Matching a required longitudinal speed of sound within a set of crystals of space group Pmm2 that contain copper

We are looking for a longitudinal speed of sound of 5.4 km/s, within 0.1 km/s, among 13 crystals of space group Pmm2 that contain copper. The longitudinal speed of sound is calculated for one crystal at a time, with PET-OMat-S in UPET 0.3.1.

Here is the volume per atom of each candidate, taken from earlier calculations.

| candidate | volume per atom (Å³) |
|---|---|
| Co3Cu2AgSn2 | 14.4 |
| In3Cu4Sn | 18.3 |
| Co4Ni3Cu5 | 11.2 |
| Al2Ni3Cu3 | 11.8 |
| CoCu3 | 11.6 |
| Ni2Cu3AgSn2 | 14.7 |
| Co4Ni2Cu5Pt | 11.7 |
| Cu2AgRh | 14.1 |
| NiCuIrRu | 12.9 |
| CoCu5AgPt | 13.0 |
| NiCu4Ag3 | 13.9 |
| MnCuAuPt | 15.0 |
| Co3CuAg2Sn2 | 15.3 |

Earlier results for crystals of space group Pmm2 that contain copper show that those with a larger volume per atom mostly have a lower longitudinal speed of sound. We use this to guide the choice.

First up is In3Cu4Sn, with a result of 3.6 km/s.

This is too low, so a crystal with a smaller volume per atom is chosen next: NiCuIrRu, with a volume per atom of 12.9 Å³. It gives 5.3 km/s.

That matches the target of 5.4 km/s, so the search ends with this crystal.